This section searches 15 crystals that contain iridium for one with a Grüneisen parameter of 2.40 within 0.03. Each candidate's Grüneisen parameter is calculated in turn with PBEsol, using VASP. The candidates and their shear modulus, as obtained in earlier calculations, are tabulated below.

| candidate | structure | shear modulus (GPa) |
|---|---|---|
| NiIr3 | P-6m2 | 135 |
| ScAl3Ir4 | Im-3m | 114 |
| AgIr3 | P4/mmm | 138 |
| Y3Ag2Ir | P-3m1 | 36 |
| IrSn2 | fluorite | 37 |
| NbRhIr2 | P4/mmm | 203 |
| Rh3Ir | Cu3Au type | 192 |
| HfIr3 | Cu3Au type | 171 |
| Ni3IrSi8 | Pm-3m | 67 |
| PdIr3 | Cu3Au type | 159 |
| V3Ir | Pm-3n | 132 |
| Al4RhIr3 | Im-3m | 117 |
| Cu3Ir | Cu3Au type | 66 |
| Al2RhIr | P4/mmm | 105 |
| NbVIr6 | Fm-3m | 231 |

Among crystals that contain iridium, a higher shear modulus has mostly gone with a larger Grüneisen parameter in earlier results. This trend is used to choose which candidate to try. The first candidate is Ni3IrSi8, whose Grüneisen parameter comes out at 1.67. This is too low, so a crystal with a higher shear modulus comes next: NbVIr6, whose shear modulus is 231 GPa. It gives 2.40. This meets the target of 2.40 to within tolerance, and the search among the crystals ends.